## Point defects in crystals that contain zirconium: selection by change in volume per atom

This report covers a search among 8 point defects in crystals that contain zirconium for a change in volume per atom of −0.4 % within 0.1 %. Each candidate is calculated separately with rev-vdW-DF2 in CP2K 2026.2. Table of distances to the site's neighbours for all candidates, taken from earlier calculations:

| candidate | crystal structure | defect | mean distance to neighbours (Å) |
|---|---|---|---|
| ZrCo2Si2 | I4/mmm | W-doped, cell of 25 atoms | 2.9331 |
| ZrHfSnS6 | P3m1 | Se-doped, cell of 36 atoms | 2.7018 |
| ZrTiAl2Sb2 | F222 | 25% As | 3.1266 |
| ZrSnSe3S | P3m1 | As-doped, −1% biaxial strain in the (0001) plane, cell of 24 atoms | 2.7302 |
| ZrSnSe4 | P-3m1 | 25% In | 2.7974 |
| ZrTeSe | P-6m2 | 12.5% As | 2.6506 |
| ZrHfV4 | F-43m | W-doped, cell of 24 atoms | 2.9889 |
| Ba2ZrSnO6 | P4/mmm | Sb-doped, cell of 40 atoms | 2.1122 |

For point defects in crystals that contain zirconium, earlier results link a larger distance to the site's neighbours to a mostly smaller change in volume per atom. The next candidate is chosen on that basis. Run 1: ZrTiAl2Sb2 with 25% As, −3.6 %. Below target. The next candidate, Se-doped ZrHfSnS6, has a smaller distance to the site's neighbours of 2.7018 Å and returns 0.8 %. The last two results, joined by a straight line, point to a distance to the site's neighbours of roughly 2.8177 Å. Next: ZrSnSe4 with 25% In (2.7974 Å), result −0.4 %. That matches the target of −0.4 %, so this crystal is the one sought. The search is complete after three runs.